## Finding the biaxial strain in the (001) plane that gives SrSnO3 (I4/mcm) a chosen mean nearest-neighbour distance

The question: at which biaxial strain in the (001) plane does the mean nearest-neighbour distance of SrSnO3 (I4/mcm) reach 2.1457 Å, within 0.0020 Å? Calculations with HSE06 in VASP answer it. Only the settings -3, -1.5, 0, +1.5 and +3 % are open to us.

The search starts at -3 %, which gives 2.1354 Å. At this point the value is too low. A known fact helps here: stretching a crystal usually moves its atoms apart. It points the search toward 0 %. The value for 0 % is 2.1600 Å. Fitting a straight line to the last two runs gives about -1.7 %. So the next run is at -1.5 %. It gives 2.1469 Å. That result is close enough to the target of 2.1457 Å. The search stops here.